### Adjustment of the strain normal to the plane of MnFe2Ni9 (P-3m1) through the biaxial strain in the (0001) plane

The aim is to identify the biaxial strain in the (0001) plane for which the strain normal to the plane of MnFe2Ni9 (P-3m1) equals −0.74 % to within 0.10 %. This is addressed by calculations with SevenNet 0.13.0 at the SevenNet-0 level. The settings accessible to the calculations are restricted to -1.5, -0.75, +0.75 and +1.5 %.

The search is started at −0.75 %, which yields 0.66 %. Because a crystal that is stretched in a plane usually gets thinner across it, and the current value is too high, the search was moved to +0.75 %. There, −0.69 % was obtained. This result meets the target within the tolerance. The search was accordingly concluded, two runs having been made in all.